To find the strain along [100] under uniaxial stress at which Si3SnC4 (Amm2) has a volume per atom of 11.722 Å³ (within 0.010 Å³), I ran PBEsol calculations in GPAW. Runs are restricted to the following settings: -1.6, -0.8, 0, +0.8 and +1.6 %.

The first run is at −1.6 % and gives 11.551 Å³. So far the value is too low. The next setting follows from the fact that stretching a crystal usually gives it more volume, which points to 0 %. Its result is 11.671 Å³. From the last two runs, a linear estimate lands at about +0.68 %. At +0.8 %, the closest setting available, the result is 11.729 Å³. That meets the target within the tolerance, and the search ends there.